At what biaxial strain in the (0001) plane does the minimum direct gap of Cd4TeSe2S (P3m1) reach 0.664 eV, within 0.010 eV? Calculations with HSE06 in PySCF answer this. All crystal structures had been relaxed with PBEsol before these calculations. The choice of setting is limited to -2, -1, 0, +1 and +2 %.

The first setting tried is +1 %. It yields 0.731 eV. This is too high. With a single run the direction is unknown, so we test +2 % and get 0.779 eV. A linear estimate from the last two points gives about -0.4 %. We run the closest available setting, 0 %, and get 0.661 eV. Close enough to the target of 0.664 eV. The search ends after three runs.